This search concerns LaSnO (P4/nmm). We want the share of Sn replaced by Pb at which its mean nearest-neighbour distance is 2.625 Å, within 0.002 Å. All runs use SevenNet-0 in SevenNet 0.13.0. You can run the calculation at 0, 25, 50, 75 and 100 %, but at no other setting.

First we calculate at 0 %. This gives 2.614 Å. The first run used the setting at one end of the range, and its value is too low. Only settings on one side are left. The next run uses 50 %. It gives 2.640 Å.

From the last two runs, a straight line points to about 21 %. We use 25 %, the nearest available setting. The result is 2.625 Å. That meets the target of 2.625 Å. No more runs are needed.